Band gap of Mg2TeS (P3m1) as a function of thickness of a film with (11-20) faces

Using VASP 6.6.1 with PBEsol, we search for the thickness of a film with (11-20) faces that brings the band gap of Mg2TeS (P3m1) to 2.58 eV within 0.01 eV. The accessible settings are restricted to 4.3, 6.4, 8.6 and 10.7 Å.

At 10.7 Å, the result is 2.36 eV. Since the first run used an end setting and fell short, the remaining candidates lie on one side only. The next run, at 6.4 Å, gives 2.58 eV. This satisfies the tolerance, and the search is complete after two runs.